# Tuning the density of Li2PdH4 (I4/mmm): a search over biaxial strain in the (001) plane

Runs with r2SCAN in GPAW are used to determine the biaxial strain in the (001) plane at which Li2PdH4 (I4/mmm) has a density of 3.288 g/cm³, within 0.020 g/cm³. The settings open to calculation are limited to -3, -1.5, 0, +1.5 and +3 %.

At +1.5 %, the first calculation gives 3.047 g/cm³. At this stage the result is too low. It is known that stretching a crystal usually lowers its density, so the search moved to 0 %, which gave 3.130 g/cm³. On a linear estimate from the two latest runs, the target lies near -2.9 %. The nearest setting is -3 %, giving 3.302 g/cm³. This lies within the tolerance, so the search ends here.

All runs described above are listed below in the order in which they were carried out.

```
strain (%),density (g/cm³)
1.5,3.047
0,3.130
-3,3.302
```